### Finding a crystal with a target shear modulus among crystals of space group P-3m1

Among 10 crystals of space group P-3m1, which has a shear modulus of 18.00 GPa, within 4.00 GPa? To find out, we calculated the shear modulus of one candidate at a time with SevenNet-l3i5 in SevenNet. The following table lists the mean nearest-neighbour distance of each candidate, taken from earlier calculations.

\begin{tabular}{lr}
\hline
candidate & mean nearest-neighbour distance (Å) \\
\hline
LaYMn2O6 & 2.03 \\
SrCa2As2 & 3.01 \\
Hf2CrN3 & 2.17 \\
Co2IrSi6 & 2.31 \\
HfTi2CN2 & 2.18 \\
Ba2SrZr3O9 & 2.29 \\
TaW2N3 & 2.15 \\
Sc2InN3 & 2.28 \\
GePb2S3 & 2.89 \\
Mg6SeSO4 & 2.29 \\
\hline
\end{tabular}

For crystals of space group P-3m1, earlier results indicate that the shear modulus is mostly lower where the mean nearest-neighbour distance is larger. The choice of candidates follows this trend.

The first candidate is Mg6SeSO4, whose shear modulus comes out as 42.90 GPa. This is above the target, so we turned to Co2IrSi6, whose mean nearest-neighbour distance of 2.31 Å is larger. Its result is 19.46 GPa. That matches the target of 18.00 GPa, so this is the crystal sought, found after two runs.